## GaAlP2 (P-4m2): search over strain along [100] under uniaxial stress for a target volume per atom

Task: find the strain along [100] under uniaxial stress at which the volume per atom of GaAlP2 (P-4m2) reached 20.859 Å³, within 0.020 Å³. Calculations were run with PBE in VASP. Only the settings -1.5, -0.75, 0, +0.75 and +1.5 % were available for runs.

The series began at +1.5 %, with a result of 21.031 Å³. So far the result was too high. It is known that stretching a crystal usually gives it more volume. On that basis 0 % was chosen next. It gave 20.865 Å³. This result was close enough to the target of 20.859 Å³, within the tolerance, and the search was finished.